At which biaxial strain in the (0001) plane does the in-plane stress of Hf2Ti2NbC5 (R3m) reach −9.1 GPa, within 0.8 GPa? This is answered by calculations with PBE in VASP 6.6.1. Within this protocol, a run can be made at each of -1.5, -0.75, +0.75 and +1.5 %, and at no setting outside this list.

At −0.75 %, the starting point, the calculation gives −4.3 GPa. The present result is too high, and more stretching needs more tensile stress. This points to −1.5 % as the next setting. There the value comes out at −8.8 GPa. The deviation from the target is now within the tolerance. The search therefore ends after two runs.